Target: a transverse strain of 0.23 % ± 0.02 % for ScTaPb2O6 (Amm2). Runs with WC in SIESTA 5.4.2 vary the strain along [001] under uniaxial stress until the target is met. Runs are possible only at -1, -0.5, +0.5 and +1 %.

We start at -0.5 % and get 0.12 %. The value so far is too low. Since a crystal that is stretched in one direction usually shrinks across it, the next run uses -1 %. It gives 0.22 %. With this result inside the tolerance, the search ends. It takes two runs in all.